Finding the biaxial strain in the plane normal to [111] that gives MgO (rock salt) a chosen volume per atom

For MgO (rock salt), the question is which biaxial strain in the plane normal to [111] brings the volume per atom to 9.62 Å³, within 0.02 Å³. Runs with r2SCAN in the unnamed plane-wave code settle it. For this question the available settings are 0, +0.42, +1.25, +1.67, +2.08 and +2.5 %, and the answer must be drawn from among them.

A first calculation at 0 % yields 9.29 Å³.

The value so far is too low. Since stretching a crystal usually gives it more volume, the next setting lies on the side that corrects this, and it is +0.42 %. It gives 9.36 Å³.

Drawing a straight line through the last two results, we expect the target at about +1.98 %. The closest setting we can use is +2.08 %. It gives 9.61 Å³.

That is within the tolerance, and the search stops here.